Question: at which strain along [100] under uniaxial stress does the volume per atom of HfTiSi4 (Amm2) reach 15.28 Å³, within 0.01 Å³? Answered with PBE calculations in CP2K 2026.2. The available settings are -0.75, 0, +0.75 and +1.5 %, and no runs can be made at other values.

At 0 % the calculation gives 15.33 Å³. The value so far is too high. Since stretching a crystal usually gives it more volume, the next setting is -0.75 %, which gives 15.28 Å³. That lies close enough to the target of 15.28 Å³, and the search stops here after two runs.